Tuning the change in volume per atom of AlGa3P4 (Amm2) by pressure

Goal: a change in volume per atom of -2.4 % (within 0.3 %) for AlGa3P4 (Amm2), reached by changing the pressure. Calculations were done with LDA in GPAW. The possible settings were 1.5, 3, 4.5 and 6 GPa, and runs were restricted to these.

We started at 6 GPa, which gave -5.6 %. After the first run at the end of the range gave too low a value, the only settings left were on one side of it. We ran 3 GPa next. The result was -3.0 %. The direction was right, but the step fell short. We went further, to 1.5 GPa, and got -1.6 %. Results for 1.5 GPa and 3 GPa, two neighbouring settings, enclosed the target of -2.4 %. Both lay outside the tolerance, so the search stopped without a match. Of the two, 3 GPa was closer with -3.0 %, and a linear estimate put the target at about 2.4 GPa.